Crystals of space group P1 that contain oxygen screened by volume per atom

The aim was to find which of 15 crystals of space group P1 that contain oxygen had a volume per atom of 9.71 Å³, within 0.20 Å³. The volume per atom was calculated for one candidate at a time with PBE+U in VASP. The mean atomic mass of every candidate was already known and is listed below.

| candidate | mean atomic mass (u) |
|---|---|
| Ba5ZrV4O15 | 48.87 |
| Ti2V6AgO13 | 32.60 |
| Ba3V2MoO9 | 50.25 |
| Ba4SrV5O15 | 45.27 |
| Na5Mn6O12 | 27.68 |
| Ba5V3Cr2O14 | 48.64 |
| Li14MnFeO9 | 14.08 |
| Sr5V3Cr2O14 | 38.29 |
| MgV2FeO6 | 27.80 |
| NaV8O13 | 29.02 |
| MgZn8FeO10 | 38.16 |
| BaCr2P2O8 | 33.17 |
| Sr6Mn2Mo3O18 | 41.77 |
| V2Fe7Pb4O17 | 53.12 |
| SrV2Cr2O8 | 32.42 |

Candidates were chosen using a trend seen in earlier results for crystals of space group P1 that contain oxygen, where a higher mean atomic mass mostly came with a larger volume per atom. The first calculation, for Sr5V3Cr2O14, gave a volume per atom of 13.90 Å³. To bring the value down, a lower mean atomic mass was needed. Li14MnFeO9, with a mean atomic mass of 14.08 u, came next and gave 9.60 Å³. The value was within the tolerance, so this crystal was taken as the result of the search.